The task is to find, among 11 crystals of space group P4mm, one with a longitudinal speed of sound of 4.94 km/s, to within 0.07 km/s. Each candidate is calculated separately with r2SCAN in the unnamed code. Each candidate's mean atomic mass is known from the start and appears in the following table.

| candidate | mean atomic mass (u) |
|---|---|
| TiTaW2 | 149.1 |
| TiWGe2 | 94.2 |
| TiAlRhRu | 69.7 |
| TiAlAg2 | 72.6 |
| TaAlCoRu | 92.0 |
| TiTaAlRu | 89.2 |
| CuAgIrRu | 116.2 |
| Zr2Ti2CuAg | 74.9 |
| WMoSi2Ge2 | 80.2 |
| Al3NiPtRh | 72.9 |
| TiAlCu2 | 50.5 |

To choose among the candidates, we use what earlier results for crystals of space group P4mm show: a higher mean atomic mass mostly comes with a lower longitudinal speed of sound.

The first calculation, for TiAlRhRu, gives a longitudinal speed of sound of 6.67 km/s. Because this is too high, we try CuAgIrRu, which has a higher mean atomic mass (116.2 u), and obtain 4.93 km/s. With this result the search is complete, and this is the crystal that was looked for.